The question is which thickness of a film with (10-10) faces gives InAs (wurtzite) a band gap of 0.545 eV, allowing a deviation of 0.050 eV. I answer it with VASP, at the PBEsol level. For this question I am restricted to runs at 3.7, 7.5, 11.2 and 14.9 Å.

At 3.7 Å the result is 1.365 eV.
I began at an extreme setting, and the value came out too high. That leaves the settings on a single side, and of these I take 11.2 Å next. The result is 0.574 eV.
The result falls inside the tolerance, and I stop the search at this point.